Screening magnesium-doped crystals for a target maximum gap near the Fermi level

This entry follows a search through 9 magnesium-doped crystals for a maximum gap near the Fermi level of 1.4 eV, within 0.1 eV. Each candidate is calculated in turn with PBEsol, using the unnamed code. Here is the distance to the site's neighbours for each candidate, taken from earlier calculations.

```
candidate  crystal structure                                                                defect  mean distance to neighbours (Å)
LiO                 P6_3/mmc                                            Mg-doped, cell of 32 atoms                             2.01
GaAlP2                  P3m1                                            Mg-doped, cell of 36 atoms                             2.49
Hf3N4                  I-43d                                            Mg-doped, cell of 56 atoms                             2.35
LiZrAlPd               F-43m                                            Mg-doped, cell of 32 atoms                             2.79
TiO2                I4_1/amd                                            Mg-doped, cell of 30 atoms                             2.05
GeSb2Te4                   –                                     Mg-doped, sheet, cell of 28 atoms                             2.96
ScInN2                  R-3m  Mg-doped, +1.6% biaxial strain in the (0001) plane, cell of 28 atoms                             2.32
Ba2LaSbO6                R-3                                            Mg-doped, cell of 40 atoms                             2.20
LiGeBO4                  I-4   Mg-doped, −1.2% biaxial strain in the (001) plane, cell of 56 atoms                             1.98
```

The choice is guided by earlier results for magnesium-doped crystals, where the maximum gap near the Fermi level is mostly smaller when the distance to the site's neighbours is larger. The first candidate is Mg-doped LiZrAlPd, with a maximum gap near the Fermi level of 0.5 eV. That is too low, so next comes a crystal with a smaller distance to the site's neighbours: Mg-doped GaAlP2, at 2.49 Å. It gives 1.4 eV. So this is the crystal we were looking for.